We ask at which thickness of a film with (11-20) faces the work function of BaSi2 (CdI2 type) reaches 3.19 eV, within 0.01 eV, and answer with r2SCAN calculations in the unnamed code. We treat the settings as a discrete list: 4.1, 6.1, 8.2 and 10.2 Å. A run at any value outside this list is not possible.

A first calculation at 8.2 Å gives 2.99 eV. That is too low, and one run does not show which way to go, so we try 6.1 Å. It gives 3.10 eV. The last step goes the right way but not far enough, so we move on to 4.1 Å. It gives 3.19 eV. This is within the tolerance, so the search stops here.